Calculations with PBEsol+DMFT in w2dynamics 1.1.5 on the bands of Quantum ESPRESSO 7.5 are performed on one candidate at a time to find which of 10 crystals of space group I4/mmm that contain silicon has a quasiparticle mass enhancement of 1.118, within 0.007. Prior to these calculations, the structures were relaxed with r2SCAN. The DMFT results are for the paramagnetic state at 600 K.

Earlier calculations provide the maximum lasting d-shell moment for each candidate, as summarized below.

| candidate | max. lasting moment of a d shell (μB) |
|---|---|
| NbSi2 | 0.1 |
| TiSi2 | 0.2 |
| HfNi2Si2 | 0.1 |
| TaCo2Si2 | 0.1 |
| ZrRu2Si2 | 0.0 |
| MoSi2 | 0.0 |
| ZrNi2Si2 | 0.1 |
| ZrCo2Si2 | 0.1 |
| HfCo2Si2 | 0.1 |
| TiCo2Si2 | 0.2 |

Among crystals of space group I4/mmm that contain silicon, a larger maximum lasting d-shell moment has been found in earlier results to go mostly with a larger quasiparticle mass enhancement, and the selection was guided accordingly.

1. The search is begun with MoSi2, giving 1.053.
2. To raise the result, a crystal with a larger maximum lasting d-shell moment is selected: NbSi2 (0.1 μB). Its calculation yields 1.062.
3. The result lies below the target. Accordingly, TiSi2, whose maximum lasting d-shell moment of 0.2 μB is larger, is calculated next and gives 1.120.

This crystal is therefore the one that was sought, and the search was concluded after three runs.